Searching crystals of space group C2/m for a target maximum zone-centre phonon frequency without LO shift

Using PBE+D3(BJ) in VASP, we calculate the maximum zone-centre phonon frequency without LO shift of 11 crystals of space group C2/m one by one until we find a value within 7.00 cm⁻¹ of 340.76 cm⁻¹.

For each candidate we already have the volume per atom from previous calculations, as listed here:

```
candidate    volume per atom (Å³)
ZrHfSe4                    24.282
CaCdI4                     37.484
ScAuBr4                    29.296
GeSeS                      20.825
ZrPtS4                     20.077
Bi2Sb2Te5Se                31.735
SnSeS                      24.065
GaCuI4                     30.542
B2PN                       11.994
CdHgI4                     35.915
AgAsBr4                    28.032
```

We rely on a trend seen earlier for crystals of space group C2/m: where the volume per atom is larger, the maximum zone-centre phonon frequency without LO shift is mostly lower. This helps decide which candidate comes next. We start with SnSeS. It gives 301.29 cm⁻¹. The result falls short, so we pick GeSeS, with a smaller volume per atom of 20.825 Å³. Its result is 342.42 cm⁻¹. This crystal falls within the tolerance of the target, so the search ends with it.